## Search across crystals that contain tellurium for a given formation energy

This workflow searches 12 crystals that contain tellurium for a formation energy of -1.56 eV/atom, accepting results within 0.04 eV/atom. Each candidate is calculated in turn with PBE+D3(BJ) in VASP. Values of mean nearest-neighbour distance from earlier calculations are available for all candidates:

```
candidate     structure  mean nearest-neighbour distance (Å)
Sn4TeSe6S            Pm                               2.7200
NbPt2Te4S2         P3m1                               2.6068
Hf3Ta2Te2Se8       P3m1                               2.6629
P2TeO8             Pnnm                               1.5818
Sn2TeSe3           C2/m                               2.7694
Sb3AsTe4Se2         R3m                               2.9121
Sc2Sb2Te3Se3         Pm                               2.8422
GaAuTe2           P-6m2                               2.7234
TiNbTeS3           P3m1                               2.4957
GeSnSb4Te8           Cm                               2.9826
In4Te2SeS          P3m1                               2.7225
Bi2Sb4Te6Se3       C2/m                               2.9926
```

In earlier results for crystals that contain tellurium, crystals whose mean nearest-neighbour distance is larger mostly have a formation energy that is higher as well. This trend steers the search.

We begin with Sb3AsTe4Se2, which gives -0.11 eV/atom. As the value exceeds the target, a crystal with a smaller mean nearest-neighbour distance is chosen next. This is P2TeO8, at 1.5818 Å, and the result is -1.55 eV/atom. This crystal meets the target of -1.56 eV/atom, which concludes the search after two runs.